The question is at which share of Nb replaced by Ta the density of Nb2GeSe (Imm2) reaches 12.155 g/cm³, within 0.200 g/cm³. We answer it with WC calculations in SIESTA 5.4.2. Any run has to use one of 0, 25, 50, 75 and 100 %. Settings in between are not available.

Run one, at 75 %: 11.119 g/cm³. That is too low. One run does not tell us which way to go, so we try 100 % next and get 12.191 g/cm³. That is inside the tolerance. No further runs are needed.